Problem: from 11 crystals of three elements, find a crystal with a band gap of 1.51 eV (tolerance 0.10 eV). The band gap is computed with HSE06@PBE in GPAW for one candidate at a time. Before these calculations, the structures had been relaxed with a different method, rev-vdW-DF2. The following table gives the known mean atomic mass of every candidate.

\begin{tabular}{lr}
\hline
candidate & mean atomic mass (u) \\
\hline
ZnPb3O4 (Cm) & 93.9 \\
MoTeS (Pm) & 85.2 \\
Pb4Se3S (Pmm2) & 137.2 \\
GaBS2 (P-6m2) & 36.2 \\
SrSnF4 (P4/nmm) & 47.1 \\
Ga2PBr (P-6m2) & 62.6 \\
Y2Ge2Te5 (P-3m1) & 106.8 \\
MgSnO2 (P2\_1/m) & 43.8 \\
AlBN2 (Pmma) & 16.5 \\
SiPbP2 (R3m) & 74.3 \\
Pb3SO6 (P2\_1/m) & 75.0 \\
\hline
\end{tabular}

For crystals of three elements, earlier results suggest that a higher mean atomic mass usually comes with a smaller band gap, so the choice follows that trend.

The calculation for MoTeS, the first candidate, gives a band gap of 0.89 eV.

Since the value falls short of the target, we turn to a crystal with a lower mean atomic mass, SiPbP2 (74.3 u). Its result is 0.68 eV.

The rule of thumb fails for SiPbP2, whose result moved away from the target. The mean atomic mass is a guide, not a complete description, and further candidates are needed. A candidate with a lower mean atomic mass should bring the value up. The next one is SrSnF4, whose mean atomic mass is 47.1 u, and it gives 4.39 eV.

The last two points, taken on a straight line, give about 68.2 u as the mean atomic mass for the target. The nearest remaining crystal is Ga2PBr, at 62.6 u, and it yields 1.45 eV.

This matches the target of 1.51 eV within the tolerance. The crystal sought has been found.